Among 12 crystals of space group Fmm2, the one with a product of resistivity and mean free path of 13.3 ×10⁻¹⁶ Ω m², within 0.3 ×10⁻¹⁶ Ω m², is sought. The product of resistivity and mean free path is calculated for one candidate at a time, with r2SCAN in the unnamed plane-wave code.

Earlier calculations give the following values of volume per atom for the candidates.

| candidate | volume per atom (Å³) |
|---|---|
| Ti3MoSi2 | 15.04 |
| V3WSi2 | 13.45 |
| ZrTa2NbSi2 | 16.79 |
| Ta3WSi2 | 15.60 |
| ZrTa3Si2 | 16.72 |
| V3MoSi2 | 13.46 |
| HfTa3Si2 | 16.53 |
| ZrTa2MoSi2 | 16.35 |
| Ta3NbSi2 | 16.08 |
| TiTa3Si2 | 15.83 |
| Zr3WSi2 | 17.75 |
| Zr3MoSi2 | 17.84 |

The choice is guided by earlier results for crystals of space group Fmm2. In these, a larger volume per atom mostly went with a larger product of resistivity and mean free path. A first calculation is made for Zr3MoSi2. It gives 15.7 ×10⁻¹⁶ Ω m². Too high a value is found. Next comes ZrTa3Si2, whose volume per atom is smaller, at 16.72 Å³. The result is 14.6 ×10⁻¹⁶ Ω m². A straight line through the last two results puts the target at a volume per atom of about 15.40 Å³. Of the crystals left, Ta3WSi2 comes nearest, with 15.60 Å³. It gives 13.2 ×10⁻¹⁶ Ω m². This crystal meets the requirement. The search is finished after three runs.